Using SCAN in VASP, I went through 9 crystals that contain copper one at a time to find one with a band gap of 0.47 eV, allowing 0.05 eV. Before these runs, the structures had already been relaxed with HSE06.

For every candidate the mean atomic mass was already available, as listed below.

| candidate | mean atomic mass (u) |
|---|---|
| GaCuSe2 (I-42d) | 72.8 |
| AlCu2BS4 (I-4) | 36.6 |
| GaCuO2 (R-3m) | 41.3 |
| GaCuS2 (R-3m) | 49.3 |
| GaCuSe2 (R-3m) | 72.8 |
| V2CuO6 (P-1) | 29.0 |
| Zn2InCuS4 (I-42m) | 54.7 |
| Cu2HgGeS4 (I-42m) | 66.1 |
| NbCuN2 (R-3m) | 46.1 |

Among crystals that contain copper, earlier results showed mean atomic mass and band gap mostly moving in opposite directions: a higher mean atomic mass usually meant a smaller band gap. This guided the choice. The search began with V2CuO6, for which I got 1.74 eV. Too high, so I moved to a higher mean atomic mass and tried Zn2InCuS4, whose mean atomic mass is 54.7 u. The result was 1.13 eV. Since the value was too high, I went for GaCuSe2 (I-42d), with a higher mean atomic mass of 72.8 u. It came out at 0.44 eV. With this crystal inside the tolerance, the search was complete after three runs.